Which biaxial strain in the (010) plane gives TaNbP2 (Imm2) a density of 9.20 g/cm³? A result within 0.01 g/cm³ counts as a hit. Runs are made with LDA in GPAW 26.7.0. Settings in between cannot be run. The allowed settings are -1, -0.5, 0, +0.5 and +1 %.

The first setting tried is 0 %. It yields 9.15 g/cm³. So far the result is too low. Since stretching a crystal usually lowers its density, we move to -0.5 %. The result is 9.21 g/cm³.

This value is close enough to the target. No further runs are needed. To hit exactly 9.20 g/cm³, the setting would be about -0.417 %. This follows from interpolation between the runs.